Finding a target ionisation energy among films with (11-20) faces

I looked among 14 films with (11-20) faces for an ionisation energy of 5.5 eV, within 0.1 eV. The ionisation energy was calculated for one candidate after another, with r2SCAN in VASP. For the structures I relied on a prior relaxation with PBEsol.

The table below lists the band gap of each candidate, taken from earlier calculations.

| candidate | crystal structure | film | band gap (eV) |
|---|---|---|---|
| SnPbSeS(11-20) | R3m | 4.2 Å | 1.603 |
| NaSnN(11-20) | P6_3mc | 6.6 Å | 0.914 |
| ZnTe(11-20) | wurtzite | 8.6 Å | 2.625 |
| Hg5Se4S(11-20) | R3m | 6.5 Å | 0.972 |
| YAlO3(11-20) | – | 8 Å, O at the surface | 4.636 |
| SiC3(11-20) | R3m | 4.2 Å | 0.696 |
| Hg2SeS(11-20) | P3m1 | 8.5 Å | 1.150 |
| SrZn2SbAs(11-20) | P3m1 | 8.7 Å | 1.084 |
| AlGaSbAs(11-20) | P3m1 | 6.3 Å | 0.705 |
| NaBiS2(11-20) | R-3m | 16.1 Å | 1.857 |
| La2ScAlO6(11-20) | R-3 | 8.3 Å | 4.066 |
| Ga5SbAs4(11-20) | R3m | 8.1 Å | 1.110 |
| Ga2In2SbAs3(11-20) | R3m | 8.5 Å | 1.258 |
| SrCd2Sb2(11-20) | P-3m1 | 7.1 Å | 0.715 |

Among films with (11-20) faces, earlier results show that those with a larger band gap mostly have a higher ionisation energy. I used this to guide the choice.

I started with AlGaSbAs(11-20), which gives 5.3 eV. Since the result is too low, the next candidate has a larger band gap. I chose Hg5Se4S(11-20) (0.972 eV), which gives 5.5 eV. This crystal is the one I was looking for.